Finding the biaxial strain in the (001) plane that gives TiVGe4 (F222) the volume per atom I want

Which biaxial strain in the (001) plane brings the volume per atom of TiVGe4 (F222) to 14.323 Å³, within 0.030 Å³, can be answered with PET-OMAD-S calculations in UPET, and that is what was done here. The calculations can only be done at -2.4, -1.6, -0.8 and 0 %, not at values in between.

A first calculation at -1.6 % comes out at 14.509 Å³. The value so far is too high, and since stretching a crystal usually gives it more volume, the next setting to try is -2.4 %, which gives 14.338 Å³. That meets the target within the tolerance, so we can stop here.